The aim is to identify, among 11 sheets that contain selenium, a crystal whose minimum direct gap is 0.413 eV within 0.040 eV. Candidates are calculated sequentially with PBE+D4, using VASP.

Values of mean nearest-neighbour distance for the candidates, as obtained in earlier calculations, are collected below.

```
candidate                           form  mean nearest-neighbour distance (Å)
In2TeSe                         2 layers                                 2.75
GaInSeS                     single layer                                 2.51
Sb2Te2Se                        3 layers                                 2.96
Sb2TeSe2                    single layer                                 2.87
GaInSe3                     single layer                                 2.50
Sb2Se3                      single layer                                 2.83
Bi2Se3              parallel, Se over Bi                                 2.90
Bi2Te2Se                        3 layers                                 3.05
InSe                        single layer                                 2.66
Bi2Se2S                     single layer                                 2.87
BiSbSe3    parallel, Se over a deeper Se                                 2.86
```

Earlier results show that for sheets that contain selenium the minimum direct gap is mostly smaller when the mean nearest-neighbour distance is larger. The choice of candidates follows this trend.

GaInSe3 is calculated first. Its minimum direct gap is 0.477 eV.

Since the value exceeds the target, the search moves to a larger mean nearest-neighbour distance and takes GaInSeS (2.51 Å). Its result is 1.306 eV.

Against the rule of thumb, GaInSeS lies further from the target than the previous candidate. The mean nearest-neighbour distance is therefore not the only factor, and the search goes on. With the value too high, the next choice is Sb2Se3, whose mean nearest-neighbour distance of 2.83 Å is larger. The calculation gives 0.889 eV.

This is above the target, so a crystal with a larger mean nearest-neighbour distance is taken next: Bi2Te2Se, with a mean nearest-neighbour distance of 3.05 Å. It gives 0.388 eV.

With this result the target of 0.413 eV is met within the tolerance, and the search among the crystals ends here.